The aim is to find the biaxial strain in the (001) plane at which TaV2SbO10 (P4) has a minimum direct gap of 2.08 eV to within 0.01 eV, using RPBE in SIESTA. The crystal structures had been relaxed beforehand with PBEsol. The settings open to us are limited to -1.6, -0.8, 0, +0.8 and +1.6 %.

The first run, at 0 %, gives 2.11 eV. The value is above the target. With only one point the direction is unclear, so a second run at +0.8 % was made, giving 2.08 eV. That is within the tolerance of the target, so the search stops here.